The task is to find, among 12 crystals of space group Ama2, one with a density of 2.651 g/cm³ ± 0.500 g/cm³. The candidates are calculated one after another with MACE-MPA-0 in MACE.

The mean atomic mass of each candidate is already known and listed below.

\begin{tabular}{lr}
\hline
candidate & mean atomic mass (u) \\
\hline
TiW3 & 149.85 \\
TaW3 & 183.12 \\
VMnBe & 38.30 \\
VRe2Sn & 135.52 \\
ZnAg2SnS4 & 66.01 \\
VMn2Sn & 69.88 \\
SnPb2S4 & 94.48 \\
Ni2CuSn & 74.91 \\
CdCu2SiS4 & 49.48 \\
CaMgO2 & 24.10 \\
GaInAg2Te4 & 113.84 \\
KNbCu2Se4 & 71.87 \\
\hline
\end{tabular}

For crystals of space group Ama2, earlier results indicate that a higher mean atomic mass mostly goes with a higher density. The search uses this relation.

First, Ni2CuSn is calculated, with a density of 9.313 g/cm³.

The result is above the target. The next candidate should have a lower mean atomic mass, and CaMgO2 (mean atomic mass 24.10 u) gives 2.572 g/cm³.

This matches the target of 2.651 g/cm³ within the tolerance. The crystal sought has been found.